Searching among crystals that contain aluminium for a given minimum direct gap

Which of 9 crystals that contain aluminium has a minimum direct gap of 2.79 eV, give or take 0.07 eV? To answer this, we calculate the minimum direct gap of one candidate after another, using LDA in GPAW. The crystal structures used here had been relaxed beforehand with r2SCAN+D3(BJ).

For each candidate we already know the mean atomic mass, as listed below.

| candidate | structure | mean atomic mass (u) |
|---|---|---|
| AlBP2 | Pmm2 | 24.93 |
| AlIn7Se8 | Cm | 91.41 |
| AlB4As2N3 | Cm | 26.21 |
| AlB3N4 | Pmm2 | 14.43 |
| AlB3PN3 | Pmm2 | 16.55 |
| AlGeTe3 | P-31m | 96.48 |
| AlBN2 | Pmm2 | 16.45 |
| AlBAs2 | Pmm2 | 46.91 |
| Al2GaTe3 | C2/m | 84.41 |

For crystals that contain aluminium, earlier results suggest that a higher mean atomic mass mostly goes with a smaller minimum direct gap. This trend helps us decide which candidate to try next.

We start with AlGeTe3, whose minimum direct gap comes out as 1.01 eV. The result lies below the target. Following the rule of thumb, we pick a crystal whose mean atomic mass is lower, namely AlBP2 (24.93 u), and obtain 0.68 eV. Against our expectation, the result for AlBP2 moved away from the target, a reminder that the mean atomic mass is only a rough guide. The search continues. Because the value is below the target, we look for a lower mean atomic mass and take AlB3N4 (14.43 u). Its result is 2.79 eV. The calculation for AlB3N4 gives 2.79 eV, within the tolerance, so we stop here after three runs.